The question is which strain along [100] under uniaxial stress brings the uniaxial stress of La2MnSnO6 (C2/m) to 1.567 GPa, within 0.300 GPa. Each run uses PBEsol in Quantum ESPRESSO. Available settings for runs: -2, -1, +1 and +2 %, and none in between.

Run one: −1 %, with −1.390 GPa. It is known that more stretching needs more tensile stress. With the current value too low, the next setting is +2 %, giving 2.714 GPa. On a straight line through the last two points, the target lies at about +1.2 %. A run at the nearest setting, +1 %, gives 1.358 GPa. That meets the target of 1.567 GPa within tolerance. The search stops here, after three runs.